Which of 10 crystals of space group Fm-3m has an effective electron mass of 0.595 mₑ, within 0.010 mₑ? The effective electron mass is calculated with LDA in SIESTA, one candidate at a time. Structure relaxation was done separately, with r2SCAN, ahead of the calculations reported here.

Each candidate's band gap is available from earlier work, summarised here:

\begin{tabular}{lr}
\hline
candidate & band gap (eV) \\
\hline
K2TaNbO6 & 1.6 \\
Cs2SnCl6 & 2.4 \\
TiSnPb2O6 & 2.5 \\
Ba2ZrSnO6 & 3.8 \\
Ba2TaAlO6 & 3.5 \\
BaSrHf2O6 & 3.5 \\
K3SbCl6 & 3.2 \\
Tl2SnCl6 & 2.1 \\
Sr2HfPbO6 & 2.4 \\
K3PCl6 & 2.9 \\
\hline
\end{tabular}

For crystals of space group Fm-3m, earlier data suggest the band gap and the effective electron mass mostly rise together: a larger band gap usually means a larger effective electron mass. This steers the search. We start with Ba2TaAlO6. Its effective electron mass comes out at 0.808 mₑ. Too high, so the next pick has a smaller band gap. That is TiSnPb2O6, at 2.5 eV, and it comes out at 0.286 mₑ. By a straight line through the two latest points, the target corresponds to a band gap of about 3.1 eV. We pick K3SbCl6, at 3.2 eV, and get 0.615 mₑ. The result is above the target. Moving to a smaller band gap, we try K3PCl6 (2.9 eV), which gives 0.592 mₑ. This crystal fits the target, and the search ends here.